# The longitudinal speed of sound across crystals of three elements: locating a target value

Which of 11 crystals of three elements has a longitudinal speed of sound of 7.0 km/s (tolerance 0.1 km/s)? Candidates are evaluated sequentially with PET-OMat-S in UPET. For each candidate, the mean nearest-neighbour distance is available from earlier calculations and is given in the table below.

```json
[
  {"candidate": "AlNiCu2", "structure": "R-3m", "mean nearest-neighbour distance (Å)": 2.5245},
  {"candidate": "SrCaTe2", "structure": "P4/mmm", "mean nearest-neighbour distance (Å)": 3.2862},
  {"candidate": "DyFeCo4", "structure": "P-6m2", "mean nearest-neighbour distance (Å)": 2.4916},
  {"candidate": "Sn5Te3Se2", "structure": "R-3m", "mean nearest-neighbour distance (Å)": 3.1161},
  {"candidate": "CsPbCl3", "structure": "cubic perovskite", "mean nearest-neighbour distance (Å)": 3.1047},
  {"candidate": "W3Mo2N5", "structure": "P-6m2", "mean nearest-neighbour distance (Å)": 2.1769},
  {"candidate": "Ga5Sb4As", "structure": "R3m", "mean nearest-neighbour distance (Å)": 2.6273},
  {"candidate": "CaMgGe", "structure": "half-Heusler", "mean nearest-neighbour distance (Å)": 2.9426},
  {"candidate": "Fe3NiB2", "structure": "Fmm2", "mean nearest-neighbour distance (Å)": 2.1422},
  {"candidate": "Au4As5P", "structure": "Cm", "mean nearest-neighbour distance (Å)": 2.4310},
  {"candidate": "Hf3Ta2Si", "structure": "P6_3/mmc", "mean nearest-neighbour distance (Å)": 2.6500}
]
```

Candidates are ordered using a trend found earlier for crystals of three elements, in which a larger mean nearest-neighbour distance mostly goes with a lower longitudinal speed of sound. The first calculation, for Sn5Te3Se2, yields 3.3 km/s. The value falls short of the target. Fe3NiB2, whose mean nearest-neighbour distance is smaller at 2.1422 Å, is calculated next. It gives 7.0 km/s. With this result, the crystal matching the target of 7.0 km/s is found.